The question taken up next concerns SrO (rock salt): which pressure gives it a volume per atom of 15.738 Å³, to within 0.100 Å³? It is settled by calculations with PET-OMat-S in UPET. Calculations are available at 0, 4, 8, 12 and 16 GPa and at no other settings.

At 0 GPa, the starting point, the result is 17.613 Å³.

It is known that pressure lowers the volume per atom. Given a value that is too high, the search turns to 8 GPa, where the result is 16.260 Å³.

Fitting a straight line to the last two runs gives an estimate of about 11.1 GPa for the target. With 12 GPa as the nearest available setting, the result is 15.752 Å³.

This lies within the tolerance of the target, and the search ends after three runs.